For Si2GeSn3N8 (Pm) we search for the pressure that gives a lattice parameter b of 3.1485 Å within 0.0020 Å. Each run is an r2SCAN calculation in VASP 6.6.1. The setup allows runs at 0, 2, 4 and 6 GPa and at nothing in between.

At 2 GPa the result is 3.1600 Å. The value so far is too high. Since pressure usually shortens the lattice parameters, the next setting to try is 4 GPa, which gives 3.1478 Å. This is close enough to the target of 3.1485 Å, and the search stops after two runs.